Identification of a crystal with a prescribed ionisation energy among films that contain tantalum

An ionisation energy of 8.0 eV, within 0.1 eV, is sought among 13 films that contain tantalum. For this purpose, the candidates are calculated individually with GPAW 26.7.0 at the r2SCAN level.

Earlier calculations provide the band gap of every candidate, as summarised in the table below.

```
candidate	crystal structure	film	band gap (eV)
TaVO5(001)	P2_1/m	12.4 Å	0.8
TaNO(001)	P2_1/c	7.7 Å	2.3
TaSiC2(11-20)	R3m	6.4 Å	0.3
TaAlO4(100)	C2/m	5.8 Å	4.8
Ta2O5(001)	C2/c	5.4 Å	3.1
TaAs(100)	I4_1md	3.5 Å	0.2
TaNbO5(010)	P2_1/m	5.7 Å	2.7
Ba2TaBiO6(010)	C2/m	12.2 Å	2.8
NaTaN2(11-20)	R-3m	9.3 Å	1.9
Ba2YTaO6(110)	Fm-3m	11.9 Å	2.8
TaTlS3(010)	Pnma	5.2 Å	1.5
ScTaO4(100)	I-4m2	5.9 Å	2.7
TaAsO(010)	P2_1/c	5.6 Å	0.3
```

Among films that contain tantalum, earlier results indicate that the ionisation energy is mostly higher where the band gap is larger. This trend was used in selecting candidates. The calculation for TaAs(100), chosen as the first candidate, gives 5.0 eV. With the result below the target, Ta2O5(001) is selected next for its larger band gap of 3.1 eV. This yields 7.8 eV. A crystal with a larger band gap is required because the result lies below the target. TaAlO4(100), with a band gap of 4.8 eV, is calculated next and gives 8.0 eV. This crystal is thus the one sought, and no further candidates were calculated. In total, three runs were made.